**Selecting by ionisation energy from a set of films that contain phosphorus**

The task is to find, among 13 films that contain phosphorus, one whose ionisation energy is 5.8 eV to within 0.1 eV. Each candidate is calculated in turn with PBE in the unnamed code.

For each candidate, the mean nearest-neighbour distance is available from earlier calculations, as listed here.

| candidate | crystal structure | film | mean nearest-neighbour distance (Å) |
|---|---|---|---|
| In4P3N(11-20) | R3m | 8.1 Å | 2.395 |
| Al2Ga3P5(11-20) | R3m | 3.9 Å | 2.304 |
| Li4CdP2(11-20) | R-3m | 4.4 Å | 2.406 |
| Ga3InP4(11-20) | P3m1 | 4.0 Å | 2.336 |
| Ga3As2P(100) | Imm2 | 4.0 Å | 2.363 |
| Al4Ga6Sb5P5(11-20) | – | 9 Å, P at the surface | 2.480 |
| AlTlAsP(010) | Pm | 14.6 Å | 2.465 |
| CoP2(010) | P2_1/c | 5.5 Å | 2.174 |
| LiMgP(10-10) | P-62m | 11.3 Å | 2.530 |
| Al6As5P(010) | Cm | 6.0 Å | 2.431 |
| In2AsP(11-20) | R3m | 10.7 Å | 2.589 |
| K4ZnP2(11-20) | R-3m | 11.3 Å | 2.785 |
| AlBPN(11-20) | P3m1 | 11.1 Å | 1.730 |

Earlier calculations on films that contain phosphorus show that the ionisation energy mostly decreases as the mean nearest-neighbour distance increases. This rule, which we apply only to films that contain phosphorus, guides the choice. For the first candidate, Al4Ga6Sb5P5(11-20), we obtain an ionisation energy of 5.0 eV. This is too low, so we turn to a crystal with a smaller mean nearest-neighbour distance: Al2Ga3P5(11-20), with 2.304 Å. It gives 5.8 eV. That matches the target of 5.8 eV, and the search is complete.